The question considered is which of 14 crystals of space group I4_1/amd reaches a density of 19.83 g/cm³, with a tolerance of 0.30 g/cm³. The density is computed candidate by candidate, with PBE in the unnamed plane-wave code. Listed below is the mean atomic mass of each candidate, which is known beforehand.

```
candidate  mean atomic mass (u)
La2O                      97.94
Mg2O                      21.54
SnS3                      53.72
Y2S                       69.96
Zr                        91.22
Ti2Os                     95.32
Cl                        35.45
VSi2                      35.70
BeGa2                     49.49
Y                         88.91
Zn2Se                     69.91
Os                       190.23
ZnC2                      29.80
TaAs3                    101.43
```

In earlier results for crystals of space group I4_1/amd, the density was mostly higher when the mean atomic mass was higher. This tendency is used to select among the candidates.

For Cl, the first crystal calculated, the density is 2.35 g/cm³.

Since the result is below target, TaAs3 is chosen for its higher mean atomic mass of 101.43 u. It gives 6.94 g/cm³.

Too low, so the search moves to a higher mean atomic mass. Os, with 190.23 u, gives 19.63 g/cm³.

As the result falls within the tolerance, this crystal is the one the search was for.